My aim is a crystal among 12 crystals of space group C2/m with an effective hole mass of 1.64 mₑ, give or take 0.10 mₑ. I run PBE calculations in VASP for one candidate after another. I did not relax the structures in this step. They come from an earlier relaxation with PBEsol.

I start from earlier calculations, which give the minimum direct gap for every candidate:

| candidate | minimum direct gap (eV) |
|---|---|
| Pb2OF5 | 1.60 |
| Al4GeO8 | 3.91 |
| SiGeO4 | 3.00 |
| MgV2O6 | 2.74 |
| LiNbS3 | 0.58 |
| Y2Si2O7 | 4.97 |
| K4CuAgP2 | 1.25 |
| Sc4InN5 | 1.35 |
| Mg5Zn2O7 | 3.42 |
| Sc3InN4 | 1.44 |
| Sc5InN6 | 0.96 |
| MgTiO3 | 2.89 |

I used a trend from earlier results for crystals of space group C2/m. Those with a larger minimum direct gap mostly also have a larger effective hole mass.

The first candidate is SiGeO4, with an effective hole mass of 1.27 mₑ. The value is below the target. I therefore chose Mg5Zn2O7, with its larger minimum direct gap of 3.42 eV, and got 1.59 mₑ. This is the crystal I was looking for, so the search ends after two runs.